**Which share of N replaced by C brings the volume per atom of Zr3HfN4 (I4/mmm) to its target value**

The question for this part of the work was at what share of N replaced by C the volume per atom of Zr3HfN4 (I4/mmm) comes to 12.148 Å³, within 0.070 Å³. We answered it with PBE calculations in VASP 6.6.1. Only the settings 0, 37.5, 50, 75 and 100 % were available for runs, and no values between them have been computed.

A first run at 37.5 % yielded 12.373 Å³. That was higher than wanted, but one run could not show which way to go, so we probed at 50 % as well and found 12.486 Å³. Following a straight line through the previous two results, we expected to meet the target at about 13 %. The closest available setting, 0 %, gave 12.017 Å³. The search ended without a setting that meets the tolerance. The target of 12.148 Å³ lies between the results for the neighbouring settings 0 % and 37.5 %, but neither comes close enough, and the nearer of the two is 0 % with 12.017 Å³. A straight line between the two results reaches the target at about 14 %.

The following table gathers the runs covered so far and keeps them in the order in which they were done.

| share replaced (%) | volume per atom (Å³) |
|---|---|
| 37.5 | 12.373 |
| 50 | 12.486 |
| 0 | 12.017 |